At which share of Sn replaced by Ge does the lattice parameter c of SnPbP2 (P3m1) come to 8.651 Å, within 0.007 Å? This question is answered here with LDA calculations in CP2K. Only the settings 0, 33.3, 66.7 and 100 % were available for the runs.

Starting at 66.7 %, the calculation returns 8.601 Å. Since the value is too low and a single run cannot tell which direction to move in, a second run at 0 % was needed, and it gives 8.691 Å. Drawing a straight line through the last two results, the target would be reached at about 30 %. The closest setting available is 33.3 %, and it gives 8.647 Å. This is close enough to the target of 8.651 Å, so the search ended after three runs.